Finding the share of Se replaced by S that gives SnSe (rock salt) a chosen lattice parameter a

This section looks for the share of Se replaced by S at which SnSe (rock salt) has a lattice parameter a of 5.8213 Å. A deviation of 0.0100 Å is allowed. The calculations use PBEsol in SIESTA. We were limited to runs at 0, 25, 50, 75 and 100 %.

The first calculation is at 25 %. The result is 5.9358 Å. The first result is too high. It is not yet clear which way to go. To find out, a run at 50 % follows. It gives 5.8832 Å.

The last two runs define a straight line. This line reaches the target at roughly 79 %. The run at the nearest setting, 75 %, gives 5.8249 Å. This value is close enough to 5.8213 Å. No further runs are needed.